Which of these 14 crystals of space group R-3 has a volume per atom of 20.55 Å³? We accept anything within 0.60 Å³ and check candidates one by one with PBE calculations in the unnamed code. Here is the mean atomic mass of each candidate, known before the search starts.

```
candidate  mean atomic mass (u)
Hf7N                      157.9
GaIn15O24                  54.4
SnH                        59.9
MgSn6N                     93.8
B3Br                       28.1
Pd2PtS6                    66.7
Sn                        118.7
ZrPdTe3                   116.1
Si4Ge3                     47.2
Ta3Si                     142.7
Hf2SnSe6                  105.5
LiMg6Mo                    31.1
Bi6O                      181.4
PtBF6                      40.0
```

Earlier results give a useful rule for crystals of space group R-3: where the mean atomic mass is higher, the volume per atom is mostly larger as well. We let this guide the choice.

1. Our first choice is MgSn6N, and we get 25.11 Å³.
2. The result exceeds the target, so a lower mean atomic mass is needed. SnH has 59.9 u and gives 24.03 Å³.
3. Too high. LiMg6Mo, whose mean atomic mass is 31.1 u, is lower in mean atomic mass and gives 20.47 Å³.

This is the one, so we stop the search here.